# Adjusting the strain along [001] under uniaxial stress until Ta3SbO10 (Pmm2) has the required minimum direct gap

Goal: find the strain along [001] under uniaxial stress at which Ta3SbO10 (Pmm2) has a minimum direct gap of 1.981 eV (±0.009 eV). All runs used PBEsol in Quantum ESPRESSO. Runs are only available at -1.2, 0, +1.2 and +2.4 %.

The first run, at 0 %, gives 1.927 eV.
That is too low, and one run doesn't tell which way to go, so I tried +2.4 %: 1.800 eV.
A straight line through the last two runs reaches the target at about -1.0 %. The nearest available setting is -1.2 %, which gives 1.977 eV.
This is within the tolerance, and the search is done.